### Search for a target ionisation energy among films with (11-20) faces

The question is which of 8 films with (11-20) faces has an ionisation energy of 5.585 eV, within 0.040 eV. The ionisation energy is calculated with vdW-DF2 in SIESTA 5.4.2, one candidate at a time. The underlying structures are those obtained from an earlier relaxation with PBE.

The candidates and their band gap, as known from earlier calculations, are set out below.

```
candidate,crystal structure,film,band gap (eV)
KCaCO3F(11-20),P-6m2,12.9 Å,3.9
B2PN(11-20),R3m,7.3 Å,0.6
ZnGeSeC(11-20),R3m,5.3 Å,0.3
ZnGeN2(11-20),R3m,9.7 Å,0.3
Ga2PN(11-20),P3m1,3.6 Å,2.2
MgSnN2(11-20),P3m1,6.9 Å,0.5
LiNbO3(11-20),R3c,5.2 Å,3.3
MnCdTe2(11-20),R3m,6.9 Å,0.2
```

The choice was guided by earlier results for films with (11-20) faces, in which a larger band gap usually accompanied a higher ionisation energy. Starting with MgSnN2(11-20), the calculation gives an ionisation energy of 5.366 eV. The result lies below the target, and the search moves to a larger band gap. For B2PN(11-20) (0.6 eV) the calculation yields 5.384 eV. Too low a value calls for a larger band gap, so Ga2PN(11-20), with 2.2 eV, follows and gives 5.528 eV. As the value is below the target, LiNbO3(11-20) is chosen next for its larger band gap of 3.3 eV, and it gives 7.051 eV. The search ended without a match. Taken together, the results and the rule that guided the search place the sought crystal at a band gap between 2.2 eV and 3.3 eV, yet none of the remaining candidates falls within that interval. The closest value obtained was that of Ga2PN(11-20), at 5.528 eV.